This entry determines the strain along [111] under uniaxial stress at which the maximum zone-centre phonon frequency without LO shift of AcH2 (fluorite) reaches 916.15 cm⁻¹, within 0.80 cm⁻¹, using SevenNet-l3i5 calculations in SevenNet. The data cover the settings -2.25, -1.5, -0.75 and 0 % and no others.

Starting at -2.25 % yields 934.18 cm⁻¹.
Too high a value at the very first setting, which lies at one end of the range, leaves settings on one side only. Of these, -1.5 % is tried next and gives 915.99 cm⁻¹.
The search is complete after two runs, since the result lies within the tolerance.